Finding a crystal with a chosen minimum direct gap among crystals that contain selenium

One at a time, candidates from 8 crystals that contain selenium are calculated with rSCAN in VASP, until one shows a minimum direct gap of 1.5 eV within 0.1 eV. Structural relaxation was done beforehand with PBEsol, a different method from that of the calculations themselves. Below, each candidate is listed with its mean atomic mass, which is known beforehand.

```
candidate    structure  mean atomic mass (u)
SnPb6Se7           R-3                136.76
Be2Cd4Se3S3       P3m1                 66.73
Sn2PbTe2Se        P3m1                129.80
Mg2SeS             R3m                 39.91
Li3TlSe2          Cmme                 63.86
Zn3Cd2Se5          R3m                 81.58
SnPbTeSe            Cm                133.12
CdSe          wurtzite                 95.69
```

For crystals that contain selenium, earlier results suggest that the minimum direct gap is mostly smaller where the mean atomic mass is higher. The choice of candidates follows this trend.

For the first candidate, Sn2PbTe2Se, the result is 0.3 eV.

To bring the value up, a crystal with a lower mean atomic mass is chosen: Zn3Cd2Se5, at 81.58 u. It gives 1.3 eV.

A linear estimate places the target at a mean atomic mass of about 71.94 u. The nearest candidate still available is Be2Cd4Se3S3, with 66.73 u, and its result is 1.5 eV.

Since the value is within the tolerance, this crystal is the answer, and no further crystals need to be checked.